Which of the crystals of three elements has the wanted phonon-limited resistivity at 300 K?

We have 11 crystals of three elements and want one with a phonon-limited resistivity at 300 K of 27.64 μΩ cm, within 2.00 μΩ cm. The phonon-limited resistivity at 300 K is calculated for one candidate at a time, with r2SCAN using the unnamed code.

We begin with what is already known. Earlier calculations provide the Drude plasma energy for every candidate, and these values are collected here.

| candidate | Drude plasma energy (eV) |
|---|---|
| Al3Ni2Rh (P4/mmm) | 5.80 |
| ScPd2Sn (Heusler) | 4.52 |
| Al3RhIr2 (P4/mmm) | 4.28 |
| Hf3CN2 (P-3m1) | 7.51 |
| Ti3Cu2Mo (P-3m1) | 3.75 |
| TaNi2Si2 (I4/mmm) | 4.06 |
| Ti3CN2 (P-3m1) | 6.56 |
| TiVAs (P4/nmm) | 2.94 |
| Sr3InO (Pm-3m) | 3.09 |
| Sc2TiN3 (P-3m1) | 4.40 |
| ZrNi2Si2 (I4/mmm) | 5.36 |

In earlier results for crystals of three elements, the Drude plasma energy and the phonon-limited resistivity at 300 K have mostly moved in opposite directions, so that a higher Drude plasma energy usually means a lower phonon-limited resistivity at 300 K. We follow this pattern when choosing the next candidate. For the first candidate, Sc2TiN3, the phonon-limited resistivity at 300 K is 24.06 μΩ cm. That is too low, so the next candidate should have a lower Drude plasma energy: TaNi2Si2, at 4.06 eV. It gives 25.48 μΩ cm. Joining the last two results with a straight line points to a Drude plasma energy near 3.54 eV. The closest remaining candidate is Ti3Cu2Mo, at 3.75 eV, which yields 43.74 μΩ cm. After three runs, it is worth taking stock. The rule behind the search, together with the values computed so far, places the wanted Drude plasma energy between 3.75 eV and 4.06 eV. None of the candidates left to try has a value in that interval, so the search stops at this point. Of the crystals computed, TaNi2Si2 came closest, at 25.48 μΩ cm.